Aim: among 12 crystals of space group I-4m2, find one with a minimum optical phonon frequency of 40.9 cm⁻¹, within 4.0 cm⁻¹. Candidates are calculated one by one with PBE in the unnamed code. Earlier calculations already provide the bulk moduli of the candidates, shown here:

```json
[
  {"candidate": "Ga3As2P", "bulk modulus (GPa)": 65.9},
  {"candidate": "TiWO4", "bulk modulus (GPa)": 176.9},
  {"candidate": "In3AsP2", "bulk modulus (GPa)": 54.6},
  {"candidate": "Al3As2P", "bulk modulus (GPa)": 72.2},
  {"candidate": "HfSi2SnO8", "bulk modulus (GPa)": 195.1},
  {"candidate": "Ga3BiAs2", "bulk modulus (GPa)": 49.5},
  {"candidate": "HfCoNiSi2", "bulk modulus (GPa)": 177.5},
  {"candidate": "Si4Ge5Pb", "bulk modulus (GPa)": 61.7},
  {"candidate": "LuMnCoSi2", "bulk modulus (GPa)": 139.0},
  {"candidate": "GaIn4As5", "bulk modulus (GPa)": 50.2},
  {"candidate": "In3As2P", "bulk modulus (GPa)": 51.8},
  {"candidate": "GePb2", "bulk modulus (GPa)": 31.4}
]
```

Earlier results for crystals of space group I-4m2 show that a higher bulk modulus mostly goes with a higher minimum optical phonon frequency, which guides the choice.

First up is Ga3As2P, at 72.9 cm⁻¹. To come down, the next choice is GePb2, whose bulk modulus of 31.4 GPa is lower. It gives 13.3 cm⁻¹. From the last two results, a straight line points to a bulk modulus near 47.4 GPa. Ga3BiAs2 is nearest among those left, with 49.5 GPa, and gives 40.6 cm⁻¹. This crystal is the one the search was looking for.